Which of 14 films with (11-20) faces has an electron affinity of 3.7 eV, within 0.1 eV? The electron affinity is calculated with PBEsol+D3 in GPAW 26.7.0, one candidate at a time. Structures were relaxed beforehand with PBE.

Earlier calculations already give the band gap of every candidate. Listed below.

| candidate | crystal structure | film | band gap (eV) |
|---|---|---|---|
| GaInSbAs(11-20) | R3m | 8.8 Å | 0.768 |
| InCuO2(11-20) | R-3m | 10.1 Å | 0.197 |
| Al5Ga5Sb4As6(11-20) | – | 10 Å, Sb at the surface | 0.344 |
| CdHgSeS(11-20) | R3m | 8.6 Å | 1.004 |
| GaInAs2(11-20) | R3m | 4.2 Å | 1.513 |
| LiAlO2(11-20) | R-3m | 12.7 Å | 3.614 |
| GaAlAs2(11-20) | – | 10 Å, As at the surface | 0.783 |
| MgSiN2(11-20) | P3m1 | 9.3 Å | 1.712 |
| Al2PN(11-20) | P3m1 | 8.7 Å | 1.034 |
| AlGaInAs3(11-20) | P3m1 | 6.2 Å | 0.409 |
| Ga2AsN(11-20) | R3m | 5.4 Å | 0.313 |
| MgZnCdTe3(11-20) | P3m1 | 4.5 Å | 2.481 |
| LiO(11-20) | P6_3/mmc | 7.9 Å | 1.832 |
| Ca2HN(11-20) | P-3m1 | 3.5 Å | 0.387 |

Within films with (11-20) faces, earlier results suggest that a larger band gap mostly means a smaller electron affinity. Candidates picked with that in mind.

First candidate: GaAlAs2(11-20), electron affinity 4.4 eV. That is above the target. Moved to a larger band gap with GaInAs2(11-20), at 1.513 eV. Result: 3.7 eV. Match found: this is the crystal that was looked for. Search closed.